The task is to find the biaxial strain in the (001) plane at which ZnCr2O4 (spinel) has a density of 5.009 g/cm³, to within 0.010 g/cm³. The answer is sought through MACE-MPA-0 calculations in MACE. Calculations are available at the following settings only: -2.4, -1.2, 0, +1.2 and +2.4 %.

The search begins at −2.4 %, which gives 5.221 g/cm³. The search has so far produced a value that is too high. Because stretching a crystal usually lowers its density, it proceeds to −1.2 %, where the result is 5.160 g/cm³. The last step went the right way but not far enough, so the next run is at +1.2 %, further on. It gives 5.052 g/cm³. Drawing a straight line through the two latest results gives roughly +2.2 %. The run is made at +2.4 %, the nearest available, and returns 5.003 g/cm³. The result meets the target within the tolerance, and the search stops here, after four runs.

The complete sequence of runs is tabulated below.

```
strain (%),density (g/cm³)
-2.4,5.221
-1.2,5.160
1.2,5.052
2.4,5.003
```